Using SOGGA in VASP, the mean nearest-neighbour distance of ScAs (rock salt) is calculated at several values of the thickness of a film with (001) faces until it comes to 2.6637 Å, within 0.0008 Å. Only the following settings can be run: 8.1, 10.8, 13.5 and 16.2 Å.

At 8.1 Å the result is 2.6574 Å. Next run: 10.8 Å, which gives 2.6641 Å. It was chosen because the first run used a setting at one end of the range and gave too low a value, so all remaining candidates lie on one side. That is close enough to the target 2.6637 Å, and the search ends after two runs.